Using PET-OMat-S in UPET, we look for the strain along [001] under uniaxial stress at which the mean nearest-neighbour distance of CuAgAu2Sn2 (Immm) equals 2.7679 Å to within 0.0010 Å. Only the settings -1.5, -0.75, 0, +0.75 and +1.5 % can be computed, and the search is restricted to these values.

At +1.5 %, the first calculation gives 2.7744 Å. The result so far is too high, and stretching a crystal usually moves its atoms apart. On that basis the search continues with +0.75 %, which returns 2.7685 Å. With this result inside the tolerance, the search is complete. It took two runs in total.